Calculations with GLLB-SC in GPAW 26.7.0 are used to find the biaxial strain in the (010) plane at which Al3Ga2InP6 (Pm) has a minimum direct gap of 2.57 eV, to within 0.01 eV. Structures relaxed previously with PBEsol were used for these calculations. Calculations are available for 0, +0.5, +1 and +1.5 % only.

The first calculation, at 0 %, results in 2.61 eV. The first run was made at the extreme setting and gave a value that is too high, so only settings on one side remain. The next run, at +1 %, gives 2.51 eV.

A linear estimate from the last two runs places the target at about +0.40 %, so the nearest available setting, +0.5 %, is used. It gives 2.57 eV. This result lies within the tolerance, so no further runs are made.

Each run described above is listed in the table, in order of execution.

```
strain (%)	minimum direct gap (eV)
0	2.61
1	2.51
0.5	2.57
```